Screening crystals that contain arsenic for a crystal with a given elastic constant C13

We want to find, among 14 crystals that contain arsenic, one whose elastic constant C13 is 30 GPa to within 4 GPa. Each candidate is calculated in turn with PBEsol in Quantum ESPRESSO 7.5. We begin from the volume per atom of each candidate, known from earlier calculations and shown in the table below.

```
candidate,volume per atom (Å³)
YScAs2 (P4/mmm),21.903
Nb2AsC (P6_3/mmc),14.041
Al3SbAs2 (I-4m2),24.857
In3As2P (I-4m2),27.236
CaAs2C (R-3m),29.321
Ga2InSbAs2 (I-4m2),26.411
ZrAs (P6_3/mmc),19.902
AlB3AsP3 (P3m1),14.033
Nb2SiAs (P6_3/mmc),17.129
Al4AsP3 (P3m1),21.013
InAsO3 (R3m),15.607
Al4Sb3As (I-42m),27.445
Al2GaBiAs2 (I-4m2),25.568
SrAsH (R3m),21.351
```

Since earlier results for crystals that contain arsenic show that a larger volume per atom mostly goes with a lower elastic constant C13, this trend serves as a guide in the search. A first calculation for Al4Sb3As yields an elastic constant C13 of 43 GPa. The value lies above the target, so the next candidate should have a larger volume per atom. We choose CaAs2C (29.321 Å³) and obtain 27 GPa. It matches the target of 30 GPa, and the search stops with this crystal.